What biaxial strain in the (11-20) plane puts the mean nearest-neighbour distance of Ge3Sn (P3m1) at 2.5630 Å? Within 0.0007 Å is good enough. We try settings one by one with SevenNet-l3i5 in SevenNet. The choices are 0, +0.5, +1 and +1.5 %. Those are the only settings we can run.

Start with 0 %. It comes out at 2.5500 Å. Our value is too low. Because stretching a crystal usually moves its atoms apart, the next step is +1 %. It gives 2.5583 Å. A linear estimate from the last two runs says about +1.57 %. Closest available is +1.5 %. It gives 2.5631 Å. That does it. The value at +1.5 % is 2.5631 Å, within range of 2.5630 Å.